### Screening of crystals that contain phosphorus for a given band gap

The question is which of 10 crystals that contain phosphorus has a band gap of 0.8 eV, within 0.1 eV. The band gap is calculated for one candidate at a time with PBE in Elk.

Values of mean atomic mass, already available for each candidate, are as follows.

| candidate | mean atomic mass (u) |
|---|---|
| GaInP2 (P-4m2) | 62 |
| In2AsP (P-4m2) | 84 |
| MgCuPI (P4/mmm) | 61 |
| Ga2PN (P3m1) | 46 |
| InP (R-3m) | 73 |
| Al2AsP (P-4m2) | 40 |
| Al2Ga2AsP3 (Amm2) | 45 |
| Ga2AsP (P-4m2) | 61 |
| GaIn3P4 (P-4m2) | 67 |
| Al2GaP3 (P3m1) | 36 |

The choice of the next candidate is guided by earlier results for crystals that contain phosphorus, in which a higher mean atomic mass is mostly accompanied by a smaller band gap. Beginning with GaIn3P4, the calculation yields a band gap of 0.6 eV. As the value is too low, a candidate with a lower mean atomic mass is selected, namely GaInP2, with 62 u. Its result is 0.8 eV. The crystal thus meets the target of 0.8 eV, and the search concludes.